# Searching crystals that contain gallium for a given maximum zone-centre phonon frequency without LO shift

The search covers 11 crystals that contain gallium and seeks a maximum zone-centre phonon frequency without LO shift of 346 cm⁻¹, within 8 cm⁻¹. Each step is one rev-vdW-DF2 calculation in CP2K 2026.2.

Known mean nearest-neighbour distances of the candidates, from earlier calculations:

```
candidate            mean nearest-neighbour distance (Å)
Ga2Te2Se (R-3m)                                    2.773
LaGa2 (P6/mmm)                                     2.776
GaInSbAs (Pmm2)                                    2.630
GaAu2 (I4/mmm)                                     2.808
LaYGa4Rh6 (P6/mmm)                                 2.626
ScGaN2 (R-3m)                                      2.184
Ga2InSb3 (Imm2)                                    2.721
Al2Ga2SbAs3 (P-4m2)                                2.521
AlGaSbAs (R3m)                                     2.544
LiGaTe2 (R3m)                                      2.631
Ga2InAsP2 (P3m1)                                   2.454
```

For crystals that contain gallium, a larger mean nearest-neighbour distance has mostly gone with a lower maximum zone-centre phonon frequency without LO shift in earlier results, and the choice follows this.

LaYGa4Rh6 is calculated first and gives 313 cm⁻¹. Since the value is too low, the next candidate has a smaller mean nearest-neighbour distance: AlGaSbAs, with 2.544 Å. Result: 345 cm⁻¹. This crystal meets the target 346 cm⁻¹, and the search ends.